**Matching a required band gap within crystals that contain hafnium**

There are 10 crystals that contain hafnium to choose from, and the goal is a band gap of 0.7 eV within 0.1 eV. Candidates are calculated in turn with PBE in CP2K. All geometries come from an earlier relaxation with PBEsol.

Here is the mean atomic mass for all candidates, which was known beforehand.

```
candidate,mean atomic mass (u)
HfSi4GeSb8 (I-4),95.5
BaHf3O6 (R32),76.9
HfWTe8 (P422),138.3
BaHf2PbO6 (Amm2),79.8
KLaZrHfO6 (F-43m),54.4
HfTiN2 (P3m1),63.6
HfTiO4 (P2_1),48.4
HfSi4C5 (R3m),35.1
Hf2Al (I4/mcm),128.0
HfC (R3m),95.3
```

The choice follows a trend seen in earlier results for crystals that contain hafnium: those with a higher mean atomic mass mostly have a smaller band gap.

1. For HfWTe8, the first candidate, the result is 0.0 eV.
2. Too low. The next candidate is Hf2Al, whose mean atomic mass is lower at 128.0 u, and it gives 0.0 eV.
3. The result is below the target, so I moved to a crystal with a lower mean atomic mass, namely HfC at 95.3 u. It gives 0.7 eV.

That result is within the tolerance of the target, so this is the crystal the search was after.